**Search for a chosen volume per atom among crystals of space group C2/m**

A volume per atom of 13.52 Å³, within 0.20 Å³, is sought among 11 crystals of space group C2/m. Candidates are calculated one after another with MACE-MPA-0 in MACE.

Each candidate's mean atomic mass is known beforehand, as listed below.

```
candidate   mean atomic mass (u)
ZrTa5N6                    90.00
CoPt                      127.01
NbWGe4                     94.54
HfTi2Nb3N6                 53.08
KTlPb2I6                  141.93
ZrSi3O8                    25.29
In2Si2O7                   36.16
FeCoPt                    103.29
Ta4Ru2N3                  107.55
Ni2AsP                     55.82
Co2NiPdSi8                 42.30
```

For crystals of space group C2/m, earlier results link a higher mean atomic mass with a larger volume per atom in most cases. The choice of the next candidate followed this rule. The first candidate is FeCoPt. Its volume per atom is 13.24 Å³. This falls short of the target. Ta4Ru2N3 is chosen next, since its mean atomic mass of 107.55 u is higher. The result is 12.70 Å³. For Ta4Ru2N3, the value went the wrong way. So the mean atomic mass alone does not decide the result. The search goes on. As the result is too low, CoPt is taken next, its mean atomic mass of 127.01 u being higher. The calculation gives 13.48 Å³. The search ends with CoPt. Its value of 13.48 Å³ meets the target.